Which of 11 crystals that contain gallium has a density of 15.4 g/cm³, within 0.1 g/cm³? We calculate the density one candidate at a time with PBE in VASP 6.6.1. The known mean atomic mass of every candidate appears in the following table.

```
candidate           mean atomic mass (u)
ScGa3P2 (P4/mmm)                    52.7
Ga4PN3 (P3m1)                       44.0
AlGa3N2 (P1)                        44.0
Sc2Ga3In2 (P6/mmm)                  75.5
GaIn2As3 (I4/mmm)                   87.4
GaIr2 (fluorite)                   151.4
Ga2O (Amm2)                         51.8
GaIn2As3 (P4mm)                     87.4
Al3Ga2P5 (I-4m2)                    37.5
GaAs2 (P-6m2)                       73.2
GaSnH3 (P4/mmm)                     38.3
```

Among crystals that contain gallium, a higher mean atomic mass mostly goes with a higher density, according to earlier results. This guides which candidate we try. For GaSnH3, the first candidate, we get 5.3 g/cm³. The result is too low. Next comes GaIr2, whose mean atomic mass is higher at 151.4 u, and it yields 15.4 g/cm³. This crystal matches the target of 15.4 g/cm³, and the search ends.